## Locating a target electronic permittivity among crystals of space group P2/c

Which of the 9 crystals of space group P2/c reaches an electronic permittivity of 5.5, within 0.1? To answer this, PBEsol calculations in VASP are run for one candidate at a time. The table below lists the minimum direct gap for each candidate, taken from earlier calculations.

| candidate | minimum direct gap (eV) |
|---|---|
| NbGaO4 | 3.2 |
| VInO4 | 1.6 |
| TaInO4 | 3.8 |
| NbInO4 | 3.4 |
| HfTiO4 | 2.9 |
| ScTaO4 | 4.1 |
| HfGeO4 | 3.6 |
| TaGaO4 | 3.6 |
| ZnWO4 | 2.8 |

The choice draws on earlier results for crystals of space group P2/c: those with a larger minimum direct gap mostly show a lower electronic permittivity.

The search opens with HfTiO4, which gives 5.3.

Too low. Next comes ZnWO4, whose minimum direct gap is smaller, at 2.8 eV, and its result is 5.5.

Its value matches the target of 5.5 within the tolerance, so the search ends here.